### Screening crystals of three elements for a wanted basal-plane thermal expansion coefficient at 300 K

Goal: among 12 crystals of three elements, find one whose basal-plane thermal expansion coefficient at 300 K is 32.8 ×10⁻⁶/K, allowing 0.9 ×10⁻⁶/K either way. We run PBEsol in VASP for one candidate at a time.

The table below lists the shear modulus for each candidate, as found in earlier calculations.

| candidate | structure | shear modulus (GPa) |
|---|---|---|
| ZrHf2C3 | P-3m1 | 182.2 |
| InAgO2 | R-3m | 31.3 |
| Al2InAs3 | P3m1 | 34.3 |
| GaInP2 | P3m1 | 39.4 |
| LiBeAs | P4/nmm | 36.8 |
| YSc2N3 | P-3m1 | 146.2 |
| Sc2InN3 | I4/mmm | 131.8 |
| BaLiAs | P-6m2 | 24.5 |
| RbLaS2 | R-3m | 23.1 |
| ZrHfC2 | P4/mmm | 179.7 |
| KLiS | P4/nmm | 19.2 |
| BaICl | P4/nmm | 13.3 |

To choose among the candidates, we lean on earlier results for crystals of three elements. In those, a higher shear modulus mostly came with a smaller basal-plane thermal expansion coefficient at 300 K.

Starting with ZrHf2C3, we get 5.4 ×10⁻⁶/K. The result is below the target, so we move to a lower shear modulus and try KLiS, at 19.2 GPa. It gives 28.1 ×10⁻⁶/K. Too low, so the next candidate should have a lower shear modulus. We take BaICl (13.3 GPa) and get 33.3 ×10⁻⁶/K. This crystal meets the target of 32.8 ×10⁻⁶/K within the tolerance, and the search ends.